# Point defects in crystals that contain aluminium with a given maximum gap near the Fermi level

For 8 point defects in crystals that contain aluminium, the question is which one has a maximum gap near the Fermi level of 0.926 eV within 0.040 eV. Runs use PBE+D3(BJ) with GPAW, one crystal at a time.

The table lists the change in volume per atom of every candidate, taken from earlier calculations.

| candidate | crystal structure | defect | change in volume (%) |
|---|---|---|---|
| Al2Te3 | R3 | 6.25% Mg | −0.298 |
| AlN | wurtzite | 25% C | 4.185 |
| AlPS4 | P-42c | Sn-doped, cell of 24 atoms | 2.031 |
| Al3Sb2As | P3m1 | 25% Si | −4.190 |
| CrAlCl2O2 | Pmm2 | 25% N | 0.206 |
| Al2Ga6TeSe7 | P3m1 | 16.7% Si | −0.281 |
| Al2AsP | P-4m2 | Ge-doped, cell of 32 atoms | 0.361 |
| AlBPN | P-6m2 | 25% Ti, +1.5% biaxial strain in the (0001) plane | −5.056 |

In earlier results for point defects in crystals that contain aluminium, those whose change in volume per atom is larger mostly have a larger maximum gap near the Fermi level. The selection follows this rule, restricted to point defects in crystals that contain aluminium. Starting with Al3Sb2As with 25% Si, the calculated maximum gap near the Fermi level is 0.235 eV. The next candidate, Al2Te3 with 6.25% Mg, has a larger change in volume per atom of −0.298 % and gives 0.625 eV. A linear estimate through the last two points gives a change in volume per atom of about 2.706 %, so Sn-doped AlPS4, at 2.031 %, is next. It yields 1.109 eV. The last two results, joined by a straight line, point to a change in volume per atom of about 1.150 %. Of the remaining crystals, Ge-doped Al2AsP (0.361 %) is nearest, with 0.923 eV. This crystal is the one sought, and the search ends after four runs.